Which of 9 crystals that contain strontium has a bulk modulus of 56 GPa, within 5 GPa? Candidates are calculated one after another with PBE, run in the unnamed code.

Known formation energy of the candidates, from previous calculations:

```
candidate    structure  formation energy (eV/atom)
Sr2ZrMnO6       P4/mmm                      -2.746
SrAg2Hg           Cmcm                      -0.298
SrAg4PbO4           C2                      -0.847
Sr2ZrNbO6       P4/mmm                      -3.011
SrCd3O4          Pm-3m                      -1.412
BaSr2Ti3O9       P-3m1                      -3.120
SrGe2PbO6       P4/mmm                      -1.717
Sr6AlGaN6          P-6                      -0.702
SrCa3Hg2Sn2      P-4m2                      -0.661
```

Among crystals that contain strontium, a higher formation energy has mostly gone with a lower bulk modulus in earlier results. The choice is guided by this. The first candidate is SrCa3Hg2Sn2, with a bulk modulus of 35 GPa. The value lies below the target. A lower formation energy is therefore sought, and Sr6AlGaN6, at -0.702 eV/atom, gives 59 GPa. This crystal meets the target. The search was completed in two runs.